The question is which of 10 crystals of space group Cm that contain oxygen has an effective hole mass of 3.5 mₑ, within 0.1 mₑ. The effective hole mass is calculated with PBE in GPAW, one candidate at a time. The geometries come from an earlier relaxation with PBEsol. The following table gives, for each candidate, the band gap obtained in earlier calculations.

| candidate | band gap (eV) |
|---|---|
| Nb2B2SO7 | 1.11 |
| Y2SiGeO7 | 4.61 |
| Sc3AlO6 | 3.74 |
| Ba3HfAl2O8 | 2.81 |
| Sc2AlBiO6 | 1.82 |
| ScIn3O6 | 1.79 |
| KPH2SO3 | 4.76 |
| Al3GaO6 | 3.92 |
| AlIn3O6 | 1.20 |
| MgZn2Cd3O6 | 0.53 |

The choice is guided by earlier results for crystals of space group Cm that contain oxygen, in which the effective hole mass is mostly larger where the band gap is larger.

The first candidate is AlIn3O6, with an effective hole mass of 1.5 mₑ.

Since the result is too low, Ba3HfAl2O8 is taken next, with its larger band gap of 2.81 eV. It gives 1.8 mₑ.

The result is too low, which points to a larger band gap. The next candidate is therefore Al3GaO6, with a band gap of 3.92 eV, and it gives 3.5 mₑ.

This crystal matches the target, and the search ends here.